This section follows a search among 9 crystals that contain tin for a band gap of 3.81 eV, within 0.10 eV, in which the candidates are calculated one at a time with RPBE in Quantum ESPRESSO 7.5. The crystal structures used here had been relaxed beforehand with r2SCAN. For guidance we have the mean atomic mass of each candidate, which is known in advance and given in the following table.

| candidate | structure | mean atomic mass (u) |
|---|---|---|
| Au4SnSb | R3 | 171.4 |
| SiGe2Sn | I-42d | 73.0 |
| SnO2 | Pbcn | 50.2 |
| Ba2TiSnO6 | P4/mmm | 53.7 |
| HfSi2SnO8 | P2 | 40.1 |
| La5Sn3 | P6_3/mcm | 131.3 |
| Hf2SnPbO6 | Amm2 | 77.9 |
| Mg2SiSnN4 | C2 | 31.4 |
| SiSn3O8 | Immm | 42.7 |

Earlier results for crystals that contain tin show that those with a higher mean atomic mass mostly have a smaller band gap. This guides the choice among the candidates.

We begin with Hf2SnPbO6, for which the calculation gives 2.43 eV. This is too low, so a crystal with a lower mean atomic mass comes next: HfSi2SnO8, whose mean atomic mass is 40.1 u. It gives 3.77 eV. This is the crystal that was sought, and the search ends here.